The goal is a maximum gap near the Fermi level of 1.13 eV for Al2AsP (Cm), with a tolerance of 0.03 eV, and the setting we vary is the share of Al replaced by Cd. Each run is a PBEsol calculation in VASP. The set of possible runs is limited to 0, 5.56, 8.33 and 16.67 %.

Our first setting is 8.33 %, and it gives 0.98 eV.

That's under the target, and a single run doesn't show the direction. So we try 5.56 %, and that gives 1.13 eV.

Since this is within the tolerance of the target value, there is no need for another run.